## A search of crystals that contain nickel for a given Young's modulus

The question in this section is which of 13 crystals that contain nickel has a Young's modulus of 155.8 GPa, to within 5.0 GPa. The Young's modulus was calculated one candidate at a time with MACE-MPA-0 in MACE. The table below lists the volume per atom of each candidate, taken from earlier calculations.

| candidate | structure | volume per atom (Å³) |
|---|---|---|
| CoNi3Pd2 | C2 | 12.6 |
| NiPdSn4 | P4/mmm | 22.5 |
| InNiAuSn | P3m1 | 20.4 |
| Al4NiCu | P4/mmm | 15.8 |
| NbAlNiRu | P4mm | 14.3 |
| Fe2Ni3 | C2/m | 11.3 |
| AlNiCuRh | Pmm2 | 12.7 |
| Co3Ni4Cu3 | P4mm | 11.3 |
| ZrNi2Sn | P6_3/mmc | 16.1 |
| NbAl2Ni | Heusler | 14.1 |
| Al3NiCuPt | Amm2 | 13.6 |
| MnCoNi5Os | Pmm2 | 11.7 |
| InNi2AuSb | P3m1 | 17.5 |

Among crystals that contain nickel, previous results show that the Young's modulus is mostly lower where the volume per atom is larger, so the choice was guided by the volume per atom. I began with Co3Ni4Cu3, which gives 218.1 GPa. As this is too high, a crystal with a larger volume per atom was needed, and NbAlNiRu, at 14.3 Å³, gives 160.1 GPa. This is close enough to 155.8 GPa to meet the tolerance, so this crystal is the one that was wanted.